SnO2 (rutile): in-plane stress against biaxial strain in the (001) plane

We search for the biaxial strain in the (001) plane that brings the in-plane stress of SnO2 (rutile) to -5.4 GPa. The tolerance is 0.5 GPa. All runs use SevenNet-l3i5 in SevenNet. We can run at -2, -1, +1 and +2 %. No other settings are possible.

First run: at -1 %, the value is -2.7 GPa. The current value is too high. The next setting follows from physics, because more stretching needs more tensile stress. We choose -2 %. It yields -5.6 GPa.

This falls within the tolerance of the target value, -5.4 GPa. The search ends after two runs. By interpolation, the value would be exactly -5.4 GPa at about -1.93 %.